**Search for the biaxial strain in the (111) plane that gives Li (bcc) a target mean nearest-neighbour distance**

The question is at which biaxial strain in the (111) plane the mean nearest-neighbour distance of Li (bcc) reaches 3.0125 Å, within 0.0030 Å. Calculations with r2SCAN in the unnamed code answer it. No runs can be made at settings other than -2.25, -1.5, -0.75 and 0 %.

At −1.5 %, the first run gives 2.9743 Å.
Status: the value is too low. Known relation: stretching a crystal usually moves its atoms apart. Next setting: 0 %. Result: 3.0113 Å.
This matches the target of 3.0125 Å closely enough. The search ends.